### Screening crystals that contain aluminium for a target maximum zone-centre phonon frequency without LO shift

To find which of 9 crystals that contain aluminium reaches a maximum zone-centre phonon frequency without LO shift of 729.39 cm⁻¹, to within 20.00 cm⁻¹, the candidates go through r2SCAN calculations in the unnamed code one at a time. The table shows the volume per atom for every candidate, taken from earlier calculations.

```
candidate,structure,volume per atom (Å³)
AlInPt6,P4/mmm,15.451
ScAl3C3,P6_3/mmc,11.580
AlGa,Cmcm,18.192
AlN,wurtzite,10.403
ZnAlGaO4,R3m,10.273
Al4C3,R-3m,11.457
AlCuPt2,I4/mmm,13.760
Al4AsP3,R3m,21.112
Al3AsN2,I-4m2,13.663
```

Within crystals that contain aluminium, earlier results link a larger volume per atom to a lower maximum zone-centre phonon frequency without LO shift in most cases. That link steers the choice.

Calculated first, AlInPt6 yields a maximum zone-centre phonon frequency without LO shift of 243.32 cm⁻¹. The value falls short, which calls for a smaller volume per atom. Next comes ZnAlGaO4, with 10.273 Å³, and it yields 751.40 cm⁻¹. The last two results, taken along a straight line, suggest a volume per atom of about 10.497 Å³. Among the remaining candidates, AlN with 10.403 Å³ lies closest. Its result is 740.12 cm⁻¹. That matches the target of 729.39 cm⁻¹ within the tolerance, so the search ends with this crystal.